## Search over biaxial strain in the (0001) plane for a target minimum direct gap in AlBN2 (R3m)

This search looks for the biaxial strain in the (0001) plane at which AlBN2 (R3m) has a minimum direct gap of 3.768 eV, within 0.010 eV. Each run uses PBEsol in VASP 6.6.1. Runs are available only at -1.5, 0, +1.5 and +3 %.

At 0 %, the first run gives 3.639 eV. This lies below the target. A single run cannot show the trend, so the next run is at +1.5 %. The result is 3.730 eV. The last step went the right way but not far enough. The next run is at +3 %. It gives 3.769 eV. This is within the tolerance of the target, so the search stops. Between the runs, interpolation gives about +2.96 % for exactly 3.768 eV.